Using PBEsol in CP2K 2026.2, we calculate the ionisation energy of 10 films that contain arsenic one at a time until one reaches 5.402 eV, within 0.020 eV. Before these calculations, the crystal structures had been relaxed with r2SCAN.

As a starting point, the following table gives the band gap of each candidate, taken from earlier calculations.

| candidate | crystal structure | film | band gap (eV) |
|---|---|---|---|
| BaAgAs(11-20) | P6_3/mmc | 4.6 Å | 0.838 |
| Ga5As3P2(100) | Imm2 | 7.9 Å | 1.052 |
| Al5As3P2(11-20) | R3m | 7.9 Å | 1.201 |
| AlAs(110) | zinc blende | 8.0 Å | 1.092 |
| Ga3In2As4P(11-20) | R3m | 8.2 Å | 1.031 |
| Ga2In3As3P2(11-20) | R3m | 6.2 Å | 0.439 |
| Ga2BSbAs2(11-20) | P3m1 | 3.9 Å | 1.270 |
| Al2SbAs(11-20) | P3m1 | 6.3 Å | 0.593 |
| Ga2AsN(100) | Pmn2_1 | 3.6 Å | 2.031 |
| Ga2BAs3(11-20) | P3m1 | 3.9 Å | 1.587 |

For films that contain arsenic, earlier results indicate that the ionisation energy is mostly higher where the band gap is larger. This relation helps in choosing which candidate to try.

The first candidate is Ga2In3As3P2(11-20), and its ionisation energy comes out as 5.037 eV.

As the value is too low, the next candidate should have a larger band gap. For BaAgAs(11-20), with 0.838 eV, the calculation gives 3.445 eV.

The result for BaAgAs(11-20) moved away from the target, against the rule of thumb, so the band gap is evidently not all that matters. The search continues. Being below the target, this result leads us to Ga2AsN(100), which has a larger band gap of 2.031 eV. The calculation returns 5.409 eV.

This crystal is therefore the one being looked for, and the search stops.